## Adjustment of thickness of a film with (11-20) faces to reach a prescribed mean nearest-neighbour distance for MgZnO2 (P3m1)

The thickness of a film with (11-20) faces at which the mean nearest-neighbour distance of MgZnO2 (P3m1) reaches 1.9043 Å within 0.0006 Å is sought. It is determined by r2SCAN calculations with the unnamed code. The settings available for runs are limited to 4.9, 6.6, 8.2 and 9.9 Å.

Starting at 9.9 Å, the result is 1.9250 Å. The opening run at the outermost setting gave too high a value. The search was accordingly continued on the only side left, with 8.2 Å, for which 1.9202 Å was obtained. Since the target has not yet been reached in this direction, 6.6 Å is taken next, with the result 1.9042 Å. The search ends at 6.6 Å, where 1.9042 Å is obtained, meeting the target of 1.9043 Å after three runs.